We searched for the biaxial strain in the (10-10) plane that brings the density of MgZn3O4 (P3m1) to 4.891 g/cm³ within 0.005 g/cm³, calculating each setting with PBE in VASP. The available runs are restricted to -2.25, -1.5, -0.75 and 0 %, and intermediate settings were not computed.

A first calculation at 0 % yields 4.782 g/cm³. So far the result is too low. Because stretching a crystal usually lowers its density, the search continued with −1.5 % and obtained 4.853 g/cm³.

By a linear estimate from the last two results the target lies near −2.30 %, so the next run was at −2.25 %, the closest available, giving 4.889 g/cm³. This is within the tolerance, which ends the search after three runs.